## Mean nearest-neighbour distance target across crystals of three elements

Target: mean nearest-neighbour distance of 2.7163 Å, tolerance 0.0300 Å, among 16 crystals of three elements. Mean nearest-neighbour distance is computed per candidate, using PBE in CP2K. Available beforehand: mean atomic mass for every candidate.

| candidate | structure | mean atomic mass (u) |
|---|---|---|
| Si7Ge8C | Cm | 49.4 |
| TiPt6Si2 | P-6 | 141.6 |
| TaNb3Se6 | Pm | 93.3 |
| ScZr2C3 | I4/mmm | 43.9 |
| K2PdC2 | P-3m1 | 41.7 |
| GaIr2Sb | P-6m2 | 144.0 |
| SiGeO4 | I4_1md | 27.5 |
| ScGaN2 | P-4m2 | 35.7 |
| Sn2TeN | Pmm2 | 94.8 |
| HfVN2 | P-6m2 | 64.4 |
| HgCdSe2 | Pmn2_1 | 117.7 |
| MgGeO3 | R32 | 29.0 |
| Ge2Sb2S5 | Cm | 61.0 |
| ScInO3 | cubic perovskite | 41.6 |
| W3GeSn5 | Fmm2 | 135.3 |
| Mg3Cd2O5 | I-4m2 | 37.8 |

The choice follows a trend seen before in crystals of three elements. A higher mean atomic mass there mostly means a larger mean nearest-neighbour distance. First candidate: W3GeSn5. Mean nearest-neighbour distance: 2.8426 Å. The result is above target, so HgCdSe2, with a lower mean atomic mass of 117.7 u, is next. It gives 2.7048 Å. The result is close enough to 2.7163 Å, so this crystal is the one. Search finished.